### Search over biaxial strain in the (001) plane for a given mean nearest-neighbour distance of In4SbP3 (P-43m)

Using tblite with GFN1-xTB, a series of runs is made to locate the biaxial strain in the (001) plane at which the mean nearest-neighbour distance of In4SbP3 (P-43m) matches 2.632 Å to within 0.001 Å. It should be borne in mind that the workflow permits runs at 0, +1.5, +3 and +4.5 % alone.

A first calculation at 0 % returns 2.617 Å. It is known that stretching a crystal usually moves its atoms apart. With the present value too low, the search therefore moves to +1.5 %, which returns 2.624 Å. Fitting a straight line to the last two results puts the target at roughly +3.2 %. The closest setting that can be used is +3 %, and it gives 2.632 Å. The target is reached to within tolerance, and the search ends.